The band gap of CdTe (wurtzite) is to be brought to 2.077 eV, within 0.020 eV, by choosing the thickness of a film with (11-20) faces. Each run is an HSE06@PBE calculation in GPAW. Structural relaxation had been carried out beforehand with PBEsol. We may carry out runs at 6.9, 9.2, 11.5 and 13.8 Å and at no intermediate or additional settings.

We start at 11.5 Å and obtain 2.196 eV. Since the result exceeds the target and one run gives no direction, we next try 13.8 Å and obtain 2.074 eV. This meets the target: at 13.8 Å the value is 2.074 eV, against 2.077 eV, after two runs.